To find the pressure at which Ti8Si5Ge3 (Cm) has a lattice parameter a of 9.7506 Å (within 0.0100 Å), I ran PBE calculations in VASP 6.6.1. Calculations can only be done at 0, 2, 4 and 8 GPa.

I started at 0 GPa, which gives 9.9642 Å. So far the value is too high. The next setting follows from the fact that pressure usually shortens the lattice parameters, which points to 4 GPa. Its result is 9.8516 Å. A linear estimate from the last two points puts the target near 7.6 GPa. The closest setting that can be run is 8 GPa, and it gives 9.7518 Å. The value is acceptably close to 9.7506 Å, so no further runs are needed.